We calculate the cohesive energy of 9 crystals that contain zinc one by one with PBEsol in VASP 6.6.1 until one lands within 0.090 eV/atom of 3.029 eV/atom. These calculations use structures previously relaxed with HSE06.

Each candidate's mean atomic mass is already known and appears below.

| candidate | structure | mean atomic mass (u) |
|---|---|---|
| ZnInAsTe | R3m | 95.68 |
| ZnCN2 | R-3m | 26.35 |
| ZnS | wurtzite | 48.72 |
| MgZnC2N4 | P2/m | 21.22 |
| ZnGeP2 | P-4m2 | 49.99 |
| ZnInPTe | R3m | 84.69 |
| ZnAlAsSe | R3m | 61.56 |
| MgZnS2 | P3m1 | 38.45 |
| ZnSiP2 | P-4m2 | 38.85 |

For crystals that contain zinc, earlier results link a higher mean atomic mass to a lower cohesive energy in most cases, and the search follows this trend.

1. Starting with ZnGeP2, we obtain 3.564 eV/atom.
2. Above target. Next comes ZnAlAsSe, with a higher mean atomic mass (61.56 u), and the result is 3.502 eV/atom.
3. Too high. The next choice is ZnInPTe, with a higher mean atomic mass of 84.69 u, and it returns 3.056 eV/atom.

ZnInPTe meets the target with 3.056 eV/atom, after three runs.